At which biaxial strain in its plane does the electron affinity of ZnCd2Cl6 (single layer) come to 3.94 eV, within 0.01 eV? We find out with LDA in GPAW 26.7.0. We restrict the search to the settings we can compute, which are 0, +1.2, +2.4 and +3.6 %.

We begin with 0 %. This gives 3.84 eV. With the first run placed at the extreme end of the range and its result too low, the search could only move in one direction. +2.4 % was therefore tried next, giving 4.04 eV. The last two runs give a linear estimate of about +1.2 %. We choose +1.2 %, the closest setting, and find 3.94 eV. That is close enough to 3.94 eV, and we stop here after three runs.

Each run from the steps above has one row in the table. The rows follow the order of the runs.

| strain (%) | electron affinity (eV) |
|---|---|
| 0 | 3.84 |
| 2.4 | 4.04 |
| 1.2 | 3.94 |